For TaS2 (single layer), I look for the biaxial strain in its plane that brings the maximum zone-centre phonon frequency without LO shift to 390.75 cm⁻¹, with a tolerance of 0.40 cm⁻¹. Each run is a PBEsol calculation in GPAW. I can only run the calculation at the following settings: -1.5, -0.75, 0, +0.75 and +1.5 %.

I begin at 0 %, which gives 393.13 cm⁻¹. The value so far is too high, but I do not yet know which way to go. A second run at -0.75 % gives 395.42 cm⁻¹. The linear estimate from the last two runs puts the target at about +0.78 %. The nearest setting I can use is +0.75 %, and there I get 391.00 cm⁻¹. With this I have reached 390.75 cm⁻¹ within the tolerance, after three runs in all.